### A target elastic constant C12 among crystals that contain niobium

Among 9 crystals that contain niobium, one with an elastic constant C12 within 4.0 GPa of 186.8 GPa is sought. Calculations with MACE-MPA-0 in MACE are run for one candidate at a time. Earlier calculations give the volume per atom for every candidate, as listed here.

| candidate | volume per atom (Å³) |
|---|---|
| TiNb4VN6 (P3m1) | 10.35 |
| Ta3Nb3Sn2 (R32) | 18.70 |
| Hf3Nb3Si2 (R32) | 17.48 |
| LaNbGe2O8 (I-4m2) | 13.10 |
| CaNbAsO6 (P312) | 13.00 |
| Nb6As5P (P-62m) | 17.16 |
| HfNb5N6 (P-31m) | 11.11 |
| Nb3Ga2Fe3C2 (P-4m2) | 13.33 |
| HfTi2Nb2N5 (R3m) | 10.55 |

Guided by earlier results for crystals that contain niobium, the search assumes that a larger volume per atom mostly means a lower elastic constant C12. Starting with Ta3Nb3Sn2, the calculation gives 108.7 GPa. With the result too low, Nb3Ga2Fe3C2 follows, having a smaller volume per atom of 13.33 Å³. It gives 116.1 GPa. That is too low, so a crystal with a smaller volume per atom comes next: TiNb4VN6, with 10.35 Å³. It gives 189.4 GPa. Here the search is complete. This is the crystal that matches 186.8 GPa.